At which biaxial strain in the (0001) plane does the static permittivity of SnS2 (CdI2 type) reach 16.0, within 0.1? PBE+D3(BJ) calculations in VASP 6.6.1 answer this. Calculations are available only at the following settings: -2.4, -1.2, 0 and +1.2 %.

A first run is made at -2.4 %. It gives 14.3.

Since the first run sat at the edge of the available settings and fell short, the next run uses 0 % from the remaining side. The result is 15.4.

A linear estimate from the last two runs points to about +1.3 %. The closest setting available is +1.2 %, which gives 16.0.

The result meets the target of 16.0 within the tolerance, so no further run is needed. The search took three runs.